### What biaxial strain in the (001) plane gives Ga2AsP (P-4m2) the band gap we want?

We want the biaxial strain in the (001) plane at which Ga2AsP (P-4m2) has a band gap of 1.615 eV, to within 0.009 eV, and we find it with HSE06@PBE calculations in GPAW. The structures themselves were not relaxed in these calculations. That step had been done earlier with PBE. Only -0.5, 0, +0.5 and +1 % are available as settings for the runs.

The first run, at 0 %, gives 1.588 eV. The value is below the target, and it is not yet clear which way the setting should change. At +1 % the result is 1.431 eV.

Moving that way took the value away from the target. On the other side, at -0.5 %, the run gives 1.621 eV. This is close enough to the target of 1.615 eV, and the search stops.